### Reaching a target mean nearest-neighbour distance for TaSbO5 (I4mm) by adjusting the pressure

The target is a mean nearest-neighbour distance of 1.898 Å for TaSbO5 (I4mm). A deviation of up to 0.001 Å is acceptable. We change the pressure and calculate with PBE in CP2K 2026.2. Only the following settings can be chosen for a run: 0, 1.5, 3 and 4.5 GPa.

First we try 0 GPa. We obtain 1.905 Å. The current value is too high. Here the physics helps, since pressure usually brings the atoms closer together. The next setting is therefore 1.5 GPa. It gives 1.899 Å. We have hit the target within the tolerance. The search is over.